For AlH3 (R-3c), we looked for the biaxial strain in the (10-10) plane at which the mean nearest-neighbour distance was 1.724 Å, give or take 0.001 Å. We ran PBEsol in VASP at one setting after another. We could only run calculations at -2.25, -1.5, -0.75 and 0 %, so we limited the search to these settings.

The first run, at −0.75 %, gave 1.720 Å.

We were too low at this stage. Since stretching a crystal usually moves its atoms apart, we moved to 0 %, on the side that should correct this. That run gave 1.724 Å.

That was close enough, and the search ended here.